Searching films that contain aluminium for a chosen ionisation energy

The goal was to find, among 12 films that contain aluminium, a crystal with an ionisation energy of 6.55 eV, give or take 0.10 eV. Candidates were calculated one by one with HSE06@PBE in GPAW. Before these calculations, the crystal structures had been relaxed with LDA.

The table below shows the band gap for every candidate, taken from earlier calculations.

| candidate | crystal structure | film | band gap (eV) |
|---|---|---|---|
| Ga3AlAs4(010) | Cm | 6.0 Å | 1.5 |
| Al2CO(11-20) | P-6m2 | 8.6 Å | 3.4 |
| Al3GaO6(0001) | – | 9 Å, Ga at the surface | 5.7 |
| NbAlO4(010) | Cmmm | 9.7 Å | 3.5 |
| AlGa2In2As5(010) | Cm | 4.1 Å | 2.3 |
| AlN(10-10) | wurtzite | 21.4 Å | 4.1 |
| Ga3AlN4(010) | Cm | 6.3 Å | 3.4 |
| GaAlN2(11-20) | P3m1 | 7.8 Å | 3.5 |
| Al2In2As3P(010) | Cm | 10.2 Å | 1.5 |
| GaAlSb2(11-20) | R3m | 8.6 Å | 1.1 |
| TaAlO4(100) | I-4m2 | 7.6 Å | 5.1 |
| GaAlAs2(010) | Cm | 6.0 Å | 1.5 |

For films that contain aluminium, earlier results suggested that a larger band gap usually meant a higher ionisation energy, so the search followed that lead.

The search began with Al3GaO6(0001), which gave 7.50 eV.

That was too high, so the next candidate had a smaller band gap: AlN(10-10), with 4.1 eV. It gave 6.53 eV.

This crystal met the target, and the search ended there.